From a set of 10 crystals with the zinc-blende structure, a crystal with a minimum direct gap of 4.9 eV, within 0.2 eV, is to be found. For this, PBE calculations in VASP 6.6.1 are carried out on one candidate after another.

The following table gives, for each candidate, the formation energy taken from earlier calculations.

| candidate | formation energy (eV/atom) |
|---|---|
| ZnS | -0.80 |
| AgCl | -0.47 |
| TiGe | 0.42 |
| AlAs | -0.49 |
| KCl | -1.89 |
| ScN | -1.61 |
| AgI | -0.37 |
| RbF | -2.59 |
| RuGe | 0.54 |
| RuSi | 0.29 |

The choice of the next candidate is guided by earlier results for crystals with the zinc-blende structure, in which a higher formation energy is mostly accompanied by a smaller minimum direct gap. The first candidate is ScN, with a calculated minimum direct gap of 2.4 eV. To bring the result up, a candidate with a lower formation energy is needed. The next calculation is for RbF, with a formation energy of -2.59 eV/atom, and gives 4.9 eV. With this result inside the tolerance, the search identifies this crystal as the one sought.